**Searching crystals that contain niobium for a target effective hole mass**

Among 9 crystals that contain niobium, I wanted one with an effective hole mass of 1.693 mₑ, to within 0.050 mₑ. The effective hole mass was calculated with LDA in GPAW 26.7.0 for one candidate at a time. Structure relaxation was done earlier with PBE, and I kept those structures here.

The band gap of each candidate is already known from earlier calculations, and I list it in the table below.

```
candidate    structure  band gap (eV)
Li2NbOF5          P3_1            4.1
TaNbSe5             Cm            0.4
NaLiTaNbO6          C2            3.8
NbBiO4           P-4m2            0.5
Li2TaNbO6          R-3            2.7
TaNbS5              Cm            0.5
Li2NbBiO6          R-3            1.3
Na2TaNbO6         P4/m            1.8
TaNbAl2N4O2         P1            2.8
```

Among crystals that contain niobium, a larger band gap has mostly gone with a larger effective hole mass in earlier results, so I let that guide which candidate to try.

I started with NbBiO4, which gives 0.670 mₑ.

Since the result is below the target, I picked Li2TaNbO6, with a larger band gap of 2.7 eV. Its result is 1.711 mₑ.

This is the crystal I was looking for, so the search ends here.